Using PET-OMat-S in UPET 0.3.1, we searched for the pressure giving a density of 7.74 g/cm³ for Pb6SeS5 (C2/m), to within 0.03 g/cm³. The search was limited to the settings for which runs were possible, namely 0, 1, 2 and 4 GPa.

Starting at 4 GPa, we obtained 7.97 g/cm³.

Because pressure raises the density, and the value so far was too high, we moved to 1 GPa. It gave 7.59 g/cm³.

Following a straight line through the previous two runs to about 2.2 GPa, we ran at the nearest setting, 2 GPa, and obtained 7.73 g/cm³.

This was within the tolerance, and the search ended after three runs.